### Picking out one of the crystals that contain boron by its band gap

Among 10 crystals that contain boron, I looked for one with a band gap of 2.46 eV (within 0.09 eV), calculating the candidates one after another with HSE06 in VASP 6.6.1. The table below lists the formation energy for each candidate, taken from earlier calculations.

| candidate | structure | formation energy (eV/atom) |
|---|---|---|
| In2BP3 | Imm2 | −0.14 |
| AlAg2BSe4 | I-4 | −0.46 |
| GaBAsP | R3m | −0.19 |
| B2SbP | P-4m2 | 0.05 |
| ScBN2 | P3m1 | −0.76 |
| CuBSeS | I2_12_12_1 | −0.34 |
| AlAu2BSe4 | I-4 | −0.30 |
| GaBN2 | P3m1 | −0.52 |
| Mg3BN3 | P4/mmm | −0.89 |
| InCu2BS4 | I-4 | −0.52 |

Earlier results for crystals that contain boron show that those with a higher formation energy mostly have a smaller band gap, which helps guide the choice of the next candidate.

First up is GaBAsP, with a result of 1.39 eV. As the result lies below the target, the search continues with AlAg2BSe4, where the formation energy is lower at −0.46 eV/atom, and obtains 2.38 eV. That matches the target of 2.46 eV, and the search ends after two runs.